### Finding a wanted maximum zone-centre phonon frequency without LO shift within crystals of space group P-6m2

The target was a maximum zone-centre phonon frequency without LO shift of 314.68 cm⁻¹, within 10.00 cm⁻¹, among 9 crystals of space group P-6m2. Calculations used PBE in the unnamed code, one candidate at a time. Values of mean nearest-neighbour distance for all candidates were available from earlier calculations and are tabulated below.

```
candidate    mean nearest-neighbour distance (Å)
Ti2Pb2P3Cl3                               2.6421
Mg2TeSe                                   2.8552
ScAlBi2O6                                 2.0636
Pd2BiAs                                   2.7166
LiY6Sc                                    3.4378
PtRu5                                     2.6417
Zr2Pb2P3Cl3                               2.7026
Hf2Pb2P3Cl3                               2.7220
Ta2Nb3N5                                  2.2330
```

The search drew on earlier results for crystals of space group P-6m2, in which a larger mean nearest-neighbour distance mostly coincided with a lower maximum zone-centre phonon frequency without LO shift.

1. The search began with Ti2Pb2P3Cl3, which gave 363.10 cm⁻¹.
2. Too high. A larger mean nearest-neighbour distance was sought, and Hf2Pb2P3Cl3, at 2.7220 Å, gave 309.27 cm⁻¹.

With this result inside the tolerance, the crystal was identified and no further candidates were examined. The search used two runs.